We go through 14 crystals that contain lithium one at a time, computing the density with PET-OMAD-S in UPET, until one lands within 0.30 g/cm³ of 4.85 g/cm³.

Each candidate comes with a known mean atomic mass, as follows:

```
candidate	mean atomic mass (u)
LiCd2Pt (Heusler)	107
KLiZnTe2 (I-4m2)	73
Li2TiWO6 (R3)	34
Li5Hg (P-6m2)	39
Li2Sn5 (P4/mbm)	87
LiZn2O3 (C2/c)	31
NaLiS (P4/nmm)	21
LiO (P6_3/mmc)	11
LiZnPt6 (P4/mmm)	155
Li2InAs (P4/mmm)	51
LiZn2InSe4 (I-42m)	71
Li3As (Cu3Au type)	24
LiInS2 (I-42d)	46
LiIn5Se8 (F-43m)	87
```

Earlier results for crystals that contain lithium show that those with a higher mean atomic mass mostly have a higher density. This guides the choice of candidates. First candidate: NaLiS. Its density comes out at 1.99 g/cm³. The result lies below the target. Next is LiInS2, whose mean atomic mass is higher (46 u), and it yields 3.44 g/cm³. From the last two results, a straight line places the target at a mean atomic mass of about 70 u. LiZn2InSe4, with 71 u, lies closest and yields 4.94 g/cm³. The result meets the target of 4.85 g/cm³, so this crystal is the answer.